The question is which of 11 films with (110) faces has an ionisation energy of 6.6 eV, within 0.1 eV. The ionisation energy was calculated for one candidate at a time, with r2SCAN in the unnamed plane-wave code. From earlier calculations, the band gap is already available for all candidates:

```
candidate      crystal structure             film  band gap (eV)
Ba2YNbO6(110)              Fm-3m            8.9 Å          2.736
HfNiGe(110)         half-Heusler           12.3 Å          0.159
Sn(110)                  diamond  4.7 Å, H-capped          1.594
LaNbO4(110)                 C2/c           14.6 Å          4.275
BeSnAs2(110)               I-42d           11.9 Å          0.597
HC2N3(110)                Cmc2_1            3.9 Å          2.889
Cu2SiS3(110)              Cmc2_1           10.9 Å          1.414
In2SbAs(110)               I-42d            6.7 Å          0.543
CuI(110)             zinc blende            6.3 Å          1.237
InP(110)             zinc blende            4.2 Å          2.091
LaNiBi(110)         half-Heusler            4.7 Å          0.750
```

Earlier results for films with (110) faces show that those with a larger band gap mostly also have a higher ionisation energy, and this is used to guide the choice of candidates. For the first candidate, In2SbAs(110), the ionisation energy comes out as 4.9 eV. That is too low, so the next candidate should have a larger band gap: HC2N3(110), at 2.889 eV. It gave 6.6 eV. This crystal is therefore the one that was sought.